### Looking for the right Debye temperature among crystals that contain tin

Calculations with MACE-MPA-0 in MACE are made one candidate at a time, to find which of 12 crystals that contain tin has a Debye temperature of 204.69 K, within 10.00 K. Earlier calculations already give the mean nearest-neighbour distance of each candidate, as the table shows.

| candidate | structure | mean nearest-neighbour distance (Å) |
|---|---|---|
| In3Pd8Sn | P-6m2 | 2.71 |
| SnSe | rock salt | 3.02 |
| SnO2 | Pbca | 2.07 |
| SnSO | P2_13 | 2.32 |
| Ni3Cu3Sn2 | Pmm2 | 2.60 |
| Si3Ge3Sn2 | Pc | 2.47 |
| Ca12SiSn3O4 | Im-3m | 2.62 |
| ZrSiSnC | Pmn2_1 | 2.19 |
| SnSb2O6 | P-31m | 2.08 |
| Mg4ZrSnO8 | F-43m | 2.03 |
| MgHgSn2As4 | I-4 | 2.66 |
| GeSn7 | Cm | 2.77 |

A useful pattern holds for crystals that contain tin in earlier results: a larger mean nearest-neighbour distance mostly comes with a lower Debye temperature.

1. The first candidate is SnO2, and its Debye temperature comes out as 467.81 K.
2. Above the target, then. Next in line is In3Pd8Sn, chosen for its larger mean nearest-neighbour distance of 2.71 Å, and it gives 197.99 K.

This is the crystal the search was looking for, found after two runs.